At which biaxial strain in the (001) plane does the in-plane stress of NaLiH2 (P4/mmm) come to 1.2 GPa, within 0.1 GPa? This is determined with PBEsol in VASP. No settings other than -2, -1, +1 and +2 % were considered in the runs.

The search is started at -1 %, which gives -0.7 GPa.

It is known that more stretching needs more tensile stress. As the current value is too low, +2 % is run next and gives 1.2 GPa.

With this, the tolerance is satisfied. In total, two runs were made.